Problem: which of 11 crystals that contain nitrogen has a band gap of 3.1 eV, within 0.1 eV? The band gap is calculated with LAK in VASP, one candidate at a time. All structures come from an earlier relaxation with PBE, a different method.

The mean atomic mass of each candidate is already known:

```
candidate           mean atomic mass (u)
AlGaIn2N4 (I-42m)                   47.8
W5MoN6 (Pmm2)                       91.6
TaNbGa2N4 (P-6m2)                   58.7
YSc2InN4 (C2/m)                     43.7
Ge3Sn3N8 (P-6)                      49.0
In4SbAs2N (Pm)                      93.1
Zr2HfTaN4 (P4mm)                    74.7
AlGa2N3 (P6_3mc)                    34.7
YAlGaN3 (Cm)                        37.9
Hf4RuN5 (I4/mmm)                    88.5
TaMn6PtN2 (P4/mmm)                  73.4
```

To choose the next candidate, use the trend seen earlier for crystals that contain nitrogen: those with a higher mean atomic mass mostly have a smaller band gap.

The first candidate is TaNbGa2N4, with a band gap of 0.5 eV.

Since the value is too low, the search moves to a lower mean atomic mass. The choice is YAlGaN3 (37.9 u), which gives 3.1 eV.

The search therefore ends here, after two runs, with the crystal that reaches 3.1 eV.